Search among crystals that contain silver by mean nearest-neighbour distance

Calculations with PBE in ABINIT, done for one candidate at a time, are used to find which of 9 crystals that contain silver has a mean nearest-neighbour distance of 2.094 Å, within 0.030 Å. The following table lists the known mean atomic mass of every candidate.

| candidate | mean atomic mass (u) |
|---|---|
| AgSn2 (P6/mmm) | 115 |
| AlAgTe2 (P-3m1) | 98 |
| TaAgO3 (R-3c) | 67 |
| AgBr (rock salt) | 94 |
| InAgS2 (P-4m2) | 72 |
| YAg3 (Fm-3m) | 103 |
| Ag4TeS (R-3m) | 99 |
| KAgPdBr4 (Pmmm) | 82 |
| Ag5HgSbO6 (P-31c) | 74 |

Since earlier results for crystals that contain silver show a larger mean nearest-neighbour distance mostly where the mean atomic mass is higher, the candidates are chosen with this in mind.

1. The search begins with Ag5HgSbO6, which gives 2.131 Å.
2. For InAgS2, chosen for its lower mean atomic mass of 72 u after a result that was too high, the calculation gives 2.530 Å.
3. Contrary to the rule of thumb, the result for InAgS2 is further from the target. The mean atomic mass alone does not settle the matter, and the search proceeds. The next candidate, TaAgO3, has a lower mean atomic mass (67 u), as the last result was too high. It gives 2.096 Å.

This is the crystal that was looked for, and the search ends here.